KCuH2O2 (C2): finding the pressure that gives the wanted lattice parameter a

The task: find the pressure at which KCuH2O2 (C2) has a lattice parameter a of 7.041 Å, within 0.030 Å. We use PBEsol in the unnamed code for each run. Pick from 0, 2.5, 5 and 10 GPa. Those are the only settings we can run.

We start at 10 GPa. The result is 6.733 Å. The last value was too low. Since pressure usually shortens the lattice parameters, the right move is toward 5 GPa. The result there is 6.895 Å. Draw a straight line through the last two results. It hits the target near 0.5 GPa. We run at 0 GPa, the closest setting we have, and get 7.247 Å. From the last two runs, a linear estimate puts the target at about 2.9 GPa. We take 2.5 GPa, the closest available. It gives 7.031 Å. This is close enough to the target of 7.041 Å, and we stop after four runs.